Problem: which of 9 crystals of space group P4_2/nmc has a volume per atom of 28.81 Å³, within 0.90 Å³? We calculate the volume per atom one candidate at a time, with PBE in VASP 6.6.1. The mean atomic mass of each candidate is already known. It is listed below.

| candidate | mean atomic mass (u) |
|---|---|
| Ge2N | 53 |
| Pb2Se | 164 |
| TaH4 | 37 |
| PbO2 | 80 |
| SnO2 | 50 |
| Rb2H | 57 |
| RbGe2 | 77 |
| Tb2N | 111 |
| Ga2Cl | 58 |

Earlier results for crystals of space group P4_2/nmc show a trend. Those with a higher mean atomic mass mostly have a larger volume per atom. We use this to guide the choice. The first candidate is SnO2. Its volume per atom comes out as 11.86 Å³. The last result lies below the target. We pick Tb2N, since its mean atomic mass of 111 u is higher. Its result is 25.79 Å³. This is too low. So we choose a crystal with a higher mean atomic mass: Pb2Se, with 164 u. It gives 33.53 Å³. The results so far, together with the rule that guided the search, place the wanted crystal at a mean atomic mass between 111 u and 164 u. None of the untried candidates has a mean atomic mass in that range. The closest result was that of Tb2N, at 25.79 Å³. The search therefore ends here without a match.